**Which value of the biaxial strain in its plane brings SiSnSe3S (single layer) to the wanted film height**

To see where the film height of SiSnSe3S (single layer) comes to 3.016 Å within 0.005 Å, I varied the biaxial strain in its plane and calculated each case with r2SCAN in VASP 6.6.1. The settings available to me are -1.2, 0, +1.2 and +2.4 %, and nothing in between.

I began with 0 %, which gave 3.079 Å. Since the value was too high and one run says nothing about the direction, I checked -1.2 % too and found 3.110 Å.

Following a straight line through the last two results, I expected the target near +2.4 %. So I tried +2.4 %, the nearest setting, and got 3.018 Å. This meets the target of 3.016 Å within the tolerance, and I ended the search after three runs.

I have put all of these runs in a table below, in the order they were done.

| strain (%) | height (Å) |
|---|---|
| 0 | 3.079 |
| -1.2 | 3.110 |
| 2.4 | 3.018 |